Runs with r2SCAN in VASP are used to find the strain along [0001] under uniaxial stress at which GaAlP2 (P3m1) reaches a maximum zone-centre phonon frequency without LO shift of 443.75 cm⁻¹. A deviation of up to 0.40 cm⁻¹ is accepted. Runs are possible only at -1.6, -0.8, 0, +0.8 and +1.6 %.

The first run, at 0 %, gives 441.65 cm⁻¹. The value is below the target. The direction is not yet known, so a second run follows at +0.8 %. It gives 439.41 cm⁻¹. By a linear estimate, the target lies at about −0.75 %. The next run is at −0.8 %, the nearest available setting. It yields 443.69 cm⁻¹. This result meets the target. The search stops after three runs.